The question addressed here is which biaxial strain in the (001) plane gives LiPtSi (half-Heusler) a maximum zone-centre phonon frequency without LO shift of 447 cm⁻¹, to within 1 cm⁻¹. Runs are carried out with PBEsol in GPAW 26.7.0. Calculations can be run only at the following settings: 0, +1, +2 and +3 %.

Starting at 0 % yields 435 cm⁻¹. Next is +2 %, which gives 447 cm⁻¹. It was chosen because the first run, at an extreme of the range, gave a value below the target, so only one side of the range was left to search. With 447 cm⁻¹ at +2 %, the target of 447 cm⁻¹ is met. The search is complete after two runs.